This report covers a search for the biaxial strain in the (100) plane that gives Cu4SiGeTe6 (Cm) a volume per atom of 25.265 Å³ within 0.040 Å³, based on PBEsol calculations in the unnamed code. No settings other than -2.4, -1.6, -0.8 and 0 % can be run.

A first run at 0 % gives a value of 25.792 Å³. Status: the value is too high. It is known that stretching a crystal usually gives it more volume. Setting -1.6 % lies on the side this indicates, and its result is 25.267 Å³. That meets the target of 25.265 Å³ within the set tolerance, so no further runs are needed.